At which share of Ge replaced by Sn does the mean nearest-neighbour distance of Ge (diamond) reach 2.7165 Å, within 0.0100 Å? This is answered here by calculations with PBE in Quantum ESPRESSO 7.5. Calculations are available only at the following settings: 0, 25, 62.5, 75 and 100 %.

At 100 %, the starting point, the result is 2.8783 Å.

The search began at one boundary of the settings, where the value proved too high. Moving to the only side left, it tries 75 % and finds 2.7549 Å.

A straight line through the last two runs reaches the target at about 67 %. The nearest available setting is 62.5 %, which gives 2.7231 Å.

This meets the target within the tolerance, and the search stops after three runs.

For reference, the runs described in this section are listed below in the order they were performed.

```
share replaced (%)	mean nearest-neighbour distance (Å)
100	2.8783
75	2.7549
62.5	2.7231
```